Tuning the minimum direct gap of Mo4Te2Se5S (P3m1) by varying the biaxial strain in the (0001) plane

For Mo4Te2Se5S (P3m1), which biaxial strain in the (0001) plane gives a minimum direct gap of 0.99 eV, to within 0.01 eV? Calculations with LDA, run in VASP, will tell us. Structural relaxation was done beforehand, with PBE+D3(BJ). The runs are restricted to -0.8, 0, +0.8 and +1.6 %, and no other settings can be used.

At +1.6 %, the first calculation gives 0.91 eV. At the extreme setting the value is too low. With no setting further out to try, the search has to continue on the opposite side, and +0.8 % is the next candidate. Its result is 0.99 eV. As this falls within the tolerance, we stop the search, having made two runs in total.